**Crystals of three elements: selection by effective electron mass**

Among 11 crystals of three elements, a crystal with an effective electron mass of 0.27 mₑ ± 0.02 mₑ is sought. Candidates are calculated one by one with PBE in FLEUR. Table: minimum direct gap of the candidates, from earlier calculations.

| candidate | minimum direct gap (eV) |
|---|---|
| NaLi2F3 (I4/mmm) | 7.32 |
| Al5GaN6 (P31m) | 3.62 |
| Sc3GaN4 (R-3m) | 1.59 |
| ScInO3 (P3m1) | 2.02 |
| CaMg2Sb2 (P-3m1) | 1.39 |
| Sr2SeO (R-3m) | 2.24 |
| MgZn3O4 (Pmm2) | 1.19 |
| GaAlN2 (R-3m) | 2.63 |
| AlBi3O6 (R3) | 2.54 |
| Ga4As3P (P3m1) | 0.43 |
| Al2InN3 (P-3m1) | 2.67 |

In earlier results for crystals of three elements, minimum direct gap and effective electron mass mostly rise together, with a larger minimum direct gap corresponding to a larger effective electron mass. Candidates are chosen accordingly.

Run 1: NaLi2F3, effective electron mass 0.71 mₑ. Above target, so the next choice is Al5GaN6, with a smaller minimum direct gap of 3.62 eV. It yields 0.28 mₑ. This is within the tolerance of the target, so this crystal is the one sought.